Tuning the maximum zone-centre vibration frequency of PbF2 (fluorite) by share of Pb replaced by Cd

Target: a maximum zone-centre vibration frequency of 382 cm⁻¹ for PbF2 (fluorite), within 3 cm⁻¹. Setting varied: share of Pb replaced by Cd. Method: PBEsol in VASP 6.6.1. The data set covers 0, 25, 50, 75 and 100 % and no other settings.

We start at 0 %. This gives 327 cm⁻¹.

At the end setting of the first run, the value was too low. So the search can only move one way. 25 % comes next, with a result of 343 cm⁻¹.

A linear estimate places the target at about 86 %. So the next run is at 75 %, which gives 381 cm⁻¹.

The target is met within the tolerance. The search ends after three runs.